We search 15 crystals that contain oxygen for an effective hole mass of 2.51 mₑ, within 0.08 mₑ, with one r2SCAN+rVV10 calculation in VASP 6.6.1 per candidate. All crystal structures were relaxed beforehand with PBEsol. Earlier calculations give the following values of band gap for the candidates.

```
candidate           band gap (eV)
LaLuMgO4 (I4mm)               3.4
NaReO4 (I4_1/a)               3.8
Ti2SnPb3O9 (P4mm)             2.0
HfSi2SnO8 (Pmmm)              2.6
YV2InO8 (I-4)                 2.4
Sr2SnO4 (I4/mmm)              3.6
Si2SnPbO8 (Pmmm)              1.4
Ca2Zn2S3O (Pmm2)              2.2
YAsO4 (I4_1/a)                4.5
GeTeO4 (Cmmm)                 0.7
LaScAl2O6 (Imm2)              4.2
Hf2TiSiO8 (Imm2)              2.7
Y3TaO7 (C222_1)               4.0
TiSnSe4O12 (P-1)              3.0
LuScAl2O6 (P4/mmm)            2.2
```

Previous results for crystals that contain oxygen link a larger band gap mostly to a larger effective hole mass, and the choice is based on this. First, Hf2TiSiO8 is calculated, giving 1.76 mₑ. This is too low, so a crystal with a larger band gap follows: NaReO4 (3.8 eV), which gives 3.05 mₑ. Linearly, the last two results point to a band gap of about 3.3 eV. Among the remaining candidates, LaLuMgO4 (3.4 eV) is closest. It gives 2.48 mₑ. This is the crystal sought, and the search ends.